# Finding a crystal with a chosen electron affinity among films with (010) faces

The task is to find, among 12 films with (010) faces, a crystal with an electron affinity of 4.625 eV, to within 0.050 eV. Each candidate is calculated separately with r2SCAN in GPAW 26.7.0. We start from values found in earlier calculations. The following table gives the band gap for each candidate.

```
candidate        crystal structure    film  band gap (eV)
Cd5Se2S3(010)                   Cm   4.2 Å           2.37
Al5GaSb6(010)                   Cm  19.8 Å           0.95
PbCl2(010)                    Pnma   9.0 Å           3.99
GaIn2Sb2As(010)               Imm2   6.6 Å           0.17
Zn5HgTe6(010)                   Cm   6.5 Å           1.86
Al3Sb2As(010)                 Imm2  19.1 Å           0.93
ZrTiO4(010)                 P2_1/m   7.7 Å           4.24
Ge2SiN4(010)                P2_1/m   6.0 Å           1.78
GaAlAs2(010)                    Cm  10.0 Å           1.75
MgHf2O5(010)                  Cmcm  10.3 Å           4.05
ZrGeO4(010)                 P2_1/c   7.0 Å           3.36
In3SbAsP(010)                 Imm2   8.9 Å           0.90
```

For films with (010) faces, earlier results suggest a pattern. Where the band gap is larger, the electron affinity is mostly smaller. We let this guide the search.

1. The first candidate is ZrTiO4(010), which gives 3.451 eV.
2. Too low. To bring the value up, we move to a smaller band gap. The next candidate is In3SbAsP(010) with 0.90 eV, and it gives 4.006 eV.
3. The result falls short of the target. So we look for a smaller band gap and take GaIn2Sb2As(010), with 0.17 eV. Its result is 4.606 eV.

That value is near enough to the target, and we stop here with this crystal.